The aim is to identify which of 13 crystals that contain gallium has a maximum zone-centre phonon frequency without LO shift of 196.99 cm⁻¹ within 10.00 cm⁻¹. Candidates are calculated one after another with PBE in the unnamed code.

Before the search, the mean atomic mass of each candidate is already available, as shown in the following table.

```
candidate,mean atomic mass (u)
Ga2SbP (R3m),73.0
GaIn2BiSb2 (Cm),125.3
ScGa3O6 (R3),35.0
Ga5As2P3 (R3m),59.1
TaGaB4 (Pmmm),49.0
Ga2CO (P3m1),41.9
Ga3Bi2P (Imm2),109.7
Ga3As2P (Imm2),65.0
Al2Ga3Sb5 (R3m),87.2
Al2GaSb2As (P3m1),73.7
GaCoCuAs (Pmn2_1),66.8
Al3GaIn2P6 (P3m1),47.2
YScGa2N4 (Cm),41.2
```

Among crystals that contain gallium, earlier results show that the maximum zone-centre phonon frequency without LO shift is mostly lower where the mean atomic mass is higher. The candidates are chosen with this in mind.

The first candidate is Ga3Bi2P, for which a maximum zone-centre phonon frequency without LO shift of 314.95 cm⁻¹ is obtained. The last result exceeds the target. A candidate with a higher mean atomic mass is therefore calculated: GaIn2BiSb2 (125.3 u), which yields 191.80 cm⁻¹. This crystal is therefore accepted as the one looked for, and the search is concluded.